For MoP (WC type), the biaxial strain in the (10-10) plane is varied until the mean nearest-neighbour distance comes to 2.447 Å within 0.002 Å, with each run calculated by PBE in VASP. We can run the calculations at -3, -2, -1 and 0 %, and at no other settings.

A first run at -2 % comes out at 2.433 Å.

At present the value is too low. Physics tells us that stretching a crystal usually moves its atoms apart, so -1 % comes next. Its result is 2.446 Å.

Here the result falls within the tolerance around the target 2.447 Å, and the search ends.